The question was which of 12 films with (110) faces had an electron affinity of 3.823 eV, within 0.100 eV. We calculated the electron affinity one candidate at a time, with WC in SIESTA 5.4.2. The mean nearest-neighbour distance of every candidate was already known from earlier calculations. Here they are.

| candidate | crystal structure | film | mean nearest-neighbour distance (Å) |
|---|---|---|---|
| BaTe(110) | – | 10 Å, Ba at the surface | 3.352 |
| CdO(110) | – | 9 Å, Cd at the surface | 2.149 |
| BaCdTe2(110) | – | 10 Å, Cd at the surface | 3.077 |
| InBi(110) | zinc blende | 9.7 Å | 2.918 |
| NbBO4(110) | I4_1/amd | 4.4 Å | 1.588 |
| GaBi(110) | zinc blende | 9.1 Å | 2.754 |
| FeN(110) | zinc blende | 6.0 Å | 1.764 |
| ZnF2(110) | rutile | 13.3 Å | 1.996 |
| BaSrTe2(110) | – | 10 Å, Sr at the surface | 3.272 |
| BaPbTe2(110) | – | 10 Å, Pb at the surface | 3.216 |
| GaCuSe2(110) | I-42d | 11.9 Å | 2.400 |
| LiZnP(110) | half-Heusler | 6.1 Å | 2.434 |

The choice followed earlier results for films with (110) faces. In these, the electron affinity was mostly smaller where the mean nearest-neighbour distance was larger. The search began with FeN(110), which gave 5.016 eV. This was too high. We picked GaCuSe2(110), with a larger mean nearest-neighbour distance of 2.400 Å. The result was 4.162 eV. A straight line through the last two results put the target at a mean nearest-neighbour distance of about 2.652 Å. Of the crystals left, GaBi(110) came nearest, with 2.754 Å. It gave 3.779 eV. This was the one. It met the target of 3.823 eV, and the search ended after three runs.